Here we want to know what pressure brings the density of WGeO5 (I4mm) to 4.973 g/cm³, within a tolerance of 0.010 g/cm³. Each step is a calculation with PBE using VASP. For this question, the allowed settings are 0, 2, 4 and 8 GPa. A run at any other setting is not possible.

Starting at 0 GPa, the result is 4.823 g/cm³.

So far the value is too low. Since pressure raises the density, the next setting should lie on the side this points to, so we try 4 GPa. It gives 4.971 g/cm³. We are now within the tolerance, which ends the search after two runs.